We have 13 crystals of space group Pmmn and want the one with a shear modulus of 157.7 GPa, allowing 5.0 GPa. The shear modulus is calculated with MACE-MPA-0 in MACE 0.3.16 for one candidate at a time. The table below lists the mean nearest-neighbour distance for each candidate, taken from earlier calculations.

```
candidate,mean nearest-neighbour distance (Å)
TiNi2Ge,2.508
NiPtGe,2.397
SiGeSn2O8,1.878
Ni3Si2Ge,2.367
ScBO3,1.480
Ru3Sb,2.735
Gd4BiSbO4,2.518
Li6BiSb,2.851
Cs3AgGe4,3.030
MgCdO2,2.167
TiAlN2,2.041
Zr2HfN3,2.267
TiSiGe2O8,1.846
```

To choose the next candidate, we use a trend seen in earlier results for crystals of space group Pmmn: those with a larger mean nearest-neighbour distance mostly have a lower shear modulus. We start with Zr2HfN3. Its shear modulus is 127.8 GPa. That is too low, so the next candidate should have a smaller mean nearest-neighbour distance: TiAlN2, with 2.041 Å. It gives 159.3 GPa. This lies within the tolerance of the target, so we have found our crystal.